What pressure gives AlSbO3 (P4mm) the wanted density

I search for the pressure that gives AlSbO3 (P4mm) a density of 5.715 g/cm³ (tolerance 0.005 g/cm³), calculating with rev-vdW-DF2 in VASP 6.6.1. My calculations are restricted to 0, 0.5, 1 and 2 GPa, so the answer has to come from those runs.

At 0 GPa the first run gives 5.663 g/cm³.

The last result is too low, and pressure raises the density. I therefore chose 1 GPa as the next setting. Result: 5.715 g/cm³. The result matches the target of 5.715 g/cm³ closely enough, so I end the search.